## Exercise: finding a target minimum direct gap among crystals that contain strontium

Which of 12 crystals that contain strontium has a minimum direct gap of 1.07 eV, to within 0.10 eV? The minimum direct gap is calculated for one candidate at a time, with PBEsol in GPAW.

The following table gives the formation energy for each candidate, as found in earlier calculations.

| candidate | structure | formation energy (eV/atom) |
|---|---|---|
| Sr2ZnWO6 | Fm-3m | −2.51 |
| SrAlSiH | P3m1 | −0.47 |
| Sr2MgWO6 | Fm-3m | −2.82 |
| SrZrO3 | Pnma | −3.39 |
| SrZrO3 | Amm2 | −3.34 |
| Sr3HfTi2O9 | P-3m1 | −3.28 |
| SrMgO4 | I422 | −1.54 |
| SrCa3O4 | C2/m | −2.94 |
| Sr3As4 | Fdd2 | −0.96 |
| SrTiO3 | Amm2 | −3.24 |
| K2SrC2O6 | R-3m | −2.07 |
| Cs2SrSnCl6 | P4/mmm | −1.92 |

Previous work on crystals that contain strontium shows that a higher formation energy mostly comes with a smaller minimum direct gap, which gives us a sensible order in which to try the candidates. For SrZrO3 (Amm2), the first candidate, the calculated minimum direct gap is 3.68 eV. To bring the value down, we pick a crystal with a higher formation energy: Sr3As4, at −0.96 eV/atom. This gives 0.77 eV. The last two results, joined by a straight line, point to a formation energy near −1.21 eV/atom. We therefore try SrMgO4 (−1.54 eV/atom), the nearest remaining candidate, and obtain 2.79 eV. After three runs, the search stops without a match. Judging by the results so far and the rule that guided the search, the crystal we want should have a formation energy between −1.54 eV/atom and −0.96 eV/atom, but none of the untried candidates falls in that range. The closest result was that of Sr3As4, at 0.77 eV.